# Which of the crystals of space group P-4m2 meets a maximum zone-centre phonon frequency without LO shift target

Target maximum zone-centre phonon frequency without LO shift 109.81 cm⁻¹, tolerance 10.00 cm⁻¹, among 11 crystals of space group P-4m2. Calculations one candidate at a time, rev-vdW-DF2 in CP2K 2026.2. Known mean nearest-neighbour distance per candidate, taken from previous calculations:

| candidate | mean nearest-neighbour distance (Å) |
|---|---|
| Zn2TeSe | 2.5478 |
| Hg2TeSe | 2.7705 |
| SiGe7 | 2.4782 |
| Cd2TeSe | 2.7411 |
| In2AsP | 2.6129 |
| AlInBi2 | 2.8470 |
| Al2AsP | 2.4157 |
| SiGe3 | 2.4523 |
| Pb2TeSe | 3.0480 |
| AlInP2 | 2.4367 |
| Al2SbP | 2.4932 |

Earlier results for crystals of space group P-4m2 show that a larger mean nearest-neighbour distance mostly goes with a lower maximum zone-centre phonon frequency without LO shift. This guides the choice of the next candidate. Run 1: AlInBi2. Result 265.14 cm⁻¹. A larger mean nearest-neighbour distance should lower the result. Candidate Pb2TeSe (3.0480 Å) gives 115.93 cm⁻¹. That matches the target within tolerance. The search ends with this crystal.